# A screen of sheets that contain selenium for a chosen effective hole mass

Among 10 sheets that contain selenium, we searched for one with an effective hole mass of 0.32 mₑ, within 0.02 mₑ, calculating the effective hole mass with rVV10 in VASP 6.6.1 for one candidate at a time.

The following table lists the candidates together with their minimum direct gap, taken from earlier calculations.

| candidate | form | minimum direct gap (eV) |
|---|---|---|
| Sn4SeS7 | single layer | 1.247 |
| Ge2SeS | 3 layers | 1.121 |
| Al2Se5 | 4 layers | 1.368 |
| PbSeO3 | 2 layers | 3.081 |
| HfIn2Se3 | 2 layers | 0.394 |
| Hf4SeS7 | single layer | 1.141 |
| MgPSe3 | 2 layers | 1.911 |
| AsSe2 | 2 layers | 1.228 |
| MoSe2 | single layer | 1.397 |
| Th2SeS5 | 2 layers | 1.772 |

For sheets that contain selenium, earlier results indicated that the effective hole mass was mostly larger when the minimum direct gap was larger. The choice of candidates followed this trend.

The first candidate was Al2Se5, with a calculated effective hole mass of 0.62 mₑ.

As the result was too high, Hf4SeS7 followed, with a smaller minimum direct gap of 1.141 eV. It gave 0.25 mₑ.

A straight line through the last two results placed the target at a minimum direct gap of about 1.184 eV. Of the remaining candidates, AsSe2 came closest, with 1.228 eV, and gave 0.31 mₑ.

This crystal was therefore identified as the one sought, and the search ended after three runs.